Choosing one of the crystals of space group P2_13 that contain silicon by its minimum optical phonon frequency

In this part I wanted to find out which of 8 crystals of space group P2_13 that contain silicon has a minimum optical phonon frequency of 199.65 cm⁻¹, within 3.00 cm⁻¹. I calculated the minimum optical phonon frequency for one candidate at a time with PET-OMAD-S in UPET 0.3.1.

For every candidate the mean atomic mass was known beforehand, as shown in the table.

<table>
<tr><th>candidate</th><th>mean atomic mass (u)</th></tr>
<tr><td>FeSi</td><td>42.0</td></tr>
<tr><td>OsSi</td><td>109.2</td></tr>
<tr><td>CoSi</td><td>43.5</td></tr>
<tr><td>ReSi</td><td>107.1</td></tr>
<tr><td>TcSi</td><td>62.5</td></tr>
<tr><td>PdSi</td><td>67.3</td></tr>
<tr><td>NiSi</td><td>43.4</td></tr>
<tr><td>RuSi</td><td>64.6</td></tr>
</table>

Earlier results for crystals of space group P2_13 that contain silicon show that those with a higher mean atomic mass mostly have a lower minimum optical phonon frequency. I used this to guide my choice. The first candidate I calculated was RuSi, and its minimum optical phonon frequency came out as 138.14 cm⁻¹. This was too low, so I chose a crystal with a lower mean atomic mass next: FeSi, whose mean atomic mass is 42.0 u. It gave 198.68 cm⁻¹. That meets the target of 199.65 cm⁻¹ within the tolerance, so this is the crystal I wanted, found after two runs.